### Choice of biaxial strain in the (100) plane for a target volume per atom in TiO2 (I4_1/amd)

I ask at which biaxial strain in the (100) plane the volume per atom of TiO2 (I4_1/amd) reaches 11.57 Å³, within 0.04 Å³, and answer it with r2SCAN calculations in VASP. The available settings are limited to -1.5, 0, +1.5 and +3 %. No other settings can be run.

The first run, at 0 %, gives 11.46 Å³. I next try +1.5 %, because the current value is too low and stretching a crystal usually gives it more volume. The run gives 11.66 Å³. No available setting meets the target. The neighbouring settings 0 % and +1.5 % give results on either side of 11.57 Å³, and neither is close enough. I report +1.5 % as the closest, with 11.66 Å³, and estimate by linear interpolation that the target would be reached at about +0.8 %.